### The pressure required for a target lattice parameter a of MgZnSi2N4 (Pc)

For MgZnSi2N4 (Pc), the pressure is sought at which the lattice parameter a comes to 4.998 Å within 0.007 Å. The runs use r2SCAN+rVV10 in the unnamed code. Calculations are available only at the following settings: 0, 5, 10 and 20 GPa.

The first run, at 10 GPa, gives 4.923 Å. Because pressure usually shortens the lattice parameters and the value so far is too low, 0 GPa is the setting to try next. It gives 4.999 Å. With this value inside the tolerance, the search is complete after two runs.